Which share of Pb replaced by Si gives Mg2Pb (antifluorite) the volume per atom we want

I ran PBEsol in VASP 6.6.1 to find the share of Pb replaced by Si at which Mg2Pb (antifluorite) reaches a volume per atom of 26.543 Å³. The tolerance was 0.300 Å³. I can only run it at 0, 25, 50, 75 and 100 %.

At 75 %, the first result is 22.330 Å³. That lies below the target. A second run at 25 % was needed to find the direction. It gives 25.028 Å³. The last step helped, but not enough. 0 %, further along, gives 26.522 Å³. So the answer is 0 %, where the result is 26.522 Å³. The search took three runs.